The strain along [0001] under uniaxial stress that gives SiC (R3m) a chosen mean nearest-neighbour distance

At which strain along [0001] under uniaxial stress does SiC (R3m) have a mean nearest-neighbour distance of 1.889 Å, to within 0.001 Å? We address this with PBEsol calculations in the unnamed plane-wave code. Calculations could be carried out at -1.6, -0.8, 0, +0.8 and +1.6 % and at no other settings.

Run one is at 0 %, with a result of 1.885 Å.

The result so far is too low. It is known that stretching a crystal usually moves its atoms apart. The next run therefore uses +0.8 %. It gives 1.887 Å.

By a linear estimate, the target lies at roughly +1.60 %. The run is made at +1.6 %, the nearest available setting. It returns 1.889 Å.

The tolerance is met, and the search stops after three runs.

The runs described above are summarised here in the order in which they were performed.

```
strain (%)	mean nearest-neighbour distance (Å)
0	1.885
0.8	1.887
1.6	1.889
```